### Setting the band gap of SrLiIn3P4 (P-43m) by variation of share of In replaced by Al

Task: find the share of In replaced by Al at which SrLiIn3P4 (P-43m) has a band gap of 0.47 eV (tolerance 0.05 eV). Calculations are run with PBE in GPAW. The crystal structures had been relaxed beforehand with PBEsol. Calculations can be carried out at 0, 33.3, 66.7 and 100 % and at no other settings.

Starting at 100 %, a value of 1.43 eV is found. Since the first run, at the outermost setting, came out too high, the search is confined to the settings on one side of it. The next run, at 66.7 %, gave 0.96 eV. The linear estimate is about 32 %. Nearest setting: 33.3 %. Result: 0.72 eV. Not far enough yet. The next run is at 0 %: 0.49 eV. The result lies within the tolerance of the target, so the search was ended after four runs.